### The electron affinity of films that contain platinum compared with a target value

The task is to find, among 13 films that contain platinum, one with an electron affinity of 5.28 eV, to within 0.20 eV. Each candidate is calculated separately with HSE06@PBE in GPAW 26.7.0. The crystal structures were relaxed beforehand with PBEsol, a different method from the one used for the values here. Previous calculations provide the band gap of each candidate. They are listed in the table below.

```
candidate       crystal structure                     film  band gap (eV)
Pt2GeCO2(010)                  Pc                   10.8 Å            0.9
PtI2(001)                  P2_1/c                   13.4 Å            1.2
ZrPtGe(110)          half-Heusler                   10.8 Å            0.3
Li2PtF6(001)             P4_2/mnm                    9.2 Å            4.7
Cs2PtH6(110)                Fm-3m                   12.5 Å            4.7
PdPtSe4(010)               P2_1/c                    5.9 Å            1.6
PtS(101)                 P4_2/mmc                   12.1 Å            1.3
Cs2PtC2(11-20)              P-3m1                   11.2 Å            1.7
K2PtH4(100)                I4/mmm                   11.3 Å            3.7
CsKPtC2(11-20)                  –  10 Å, Cs at the surface            1.7
RbKPtC2(11-20)                  –  10 Å, Rb at the surface            1.6
Pt3SeS2(101)                    –   9 Å, Se at the surface            0.9
Rb4PdPtC4(010)               C2/m                    5.3 Å            1.5
```

Earlier data on films that contain platinum show a tendency that helps here. Those with a larger band gap mostly have a smaller electron affinity, and the next candidate is chosen accordingly.

1. The first calculation, for PtS(101), gives an electron affinity of 4.79 eV.
2. Since the result lies below the target, we turn to a crystal with a smaller band gap. This is Pt2GeCO2(010), at 0.9 eV, and it gives 5.62 eV.
3. Joining the last two results by a straight line, the target falls at a band gap of roughly 1.1 eV. Among those left, PtI2(001) with 1.2 eV is nearest, and its result is 5.16 eV.

The search ends with this crystal, after three runs.